**Tuning the lattice parameter c of Ti2CuAuSi4 (P-4m2) by pressure**

Goal: find the pressure that brings the lattice parameter c of Ti2CuAuSi4 (P-4m2) to 8.508 Å, give or take 0.020 Å. Method: r2SCAN, code: the unnamed code. The setup allows runs at 0, 5, 10 and 15 GPa and at nothing in between.

Starting point: 0 GPa, which gives 8.757 Å. The value so far is too high. Since pressure usually shortens the lattice parameters, the next setting to try is 5 GPa, which gives 8.622 Å.

The linear estimate from the two latest results is about 9.2 GPa. At 10 GPa, the nearest available setting, the result is 8.507 Å. The result lies within the tolerance, and we stop the search at this point.